# The band gap of YAlO3 (R32) and the strain along [1-100] under uniaxial stress that delivers it

The question is simple: for which strain along [1-100] under uniaxial stress does the band gap of YAlO3 (R32) come to 4.762 eV, within a margin of 0.010 eV? Calculations with r2SCAN in the unnamed code supply the answer. Any answer has to come from a short list, since runs are available at -1.2, 0, +1.2 and +2.4 % and nowhere in between.

Starting at 0 %, we obtain 4.844 eV. So far the value is too high, and with a single run there is no telling which direction helps. At +1.2 %, the second run gives 4.763 eV. Close enough to the target of 4.762 eV, that result ends the search.